## Screening crystals of space group P6_3/mmc by density of states near the Fermi level

WC calculations in GPAW 26.7.0, one candidate at a time, are used to find which of 11 crystals of space group P6_3/mmc has a density of states near the Fermi level of 0.645 states/eV per atom to within 0.030 states/eV per atom. The candidates and their mean nearest-neighbour distances, as found in earlier calculations, are as follows.

```
candidate	mean nearest-neighbour distance (Å)
TiC	2.069
LaCrGe3	2.597
YCrGe3	2.560
Fe3Sn	2.514
Ru3W	2.676
SrPtAs	2.744
AlP	2.346
IrRu3	2.647
GaFe3	2.483
HfC	2.210
ZrAs	2.681
```

For crystals of space group P6_3/mmc, earlier results link mean nearest-neighbour distance and density of states near the Fermi level: where the mean nearest-neighbour distance is larger, the density of states near the Fermi level is mostly higher as well. This sets the order of the search. The search starts at Ru3W, which gives a density of states near the Fermi level of 1.049 states/eV per atom. To bring the value down, AlP is chosen for its smaller mean nearest-neighbour distance (2.346 Å). Result: 0.166 states/eV per atom. From the last two results on a straight line, the target lies at about 2.525 Å in mean nearest-neighbour distance. The run on Fe3Sn (2.514 Å) gives 0.656 states/eV per atom. This crystal meets the target within the tolerance. The search stops here.